### Finding the biaxial strain in the (010) plane that gives Zn4TeSe2S (Pm) a chosen in-plane stress

We want to find the biaxial strain in the (010) plane at which Zn4TeSe2S (Pm) has an in-plane stress of -0.719 GPa, give or take 0.200 GPa. To find it, we run PET-MAD-S 1.6 calculations in UPET. The available settings are limited to -1.5, -0.75, +0.75 and +1.5 %.

The first run, at -1.5 %, gives -1.728 GPa. Our current value is too low, and more stretching needs more tensile stress. The search therefore moves to +0.75 %, which gives 0.909 GPa. A straight line through the last two runs reaches the target at about -0.64 %. The nearest setting available is -0.75 %, which gives -0.823 GPa. The result is close enough to the target, so we are done after three runs.

For reference, here are all of these runs again, in the order they were carried out.

<table>
<tr><th>strain (%)</th><th>in-plane stress (GPa)</th></tr>
<tr><td>-1.5</td><td>-1.728</td></tr>
<tr><td>0.75</td><td>0.909</td></tr>
<tr><td>-0.75</td><td>-0.823</td></tr>
</table>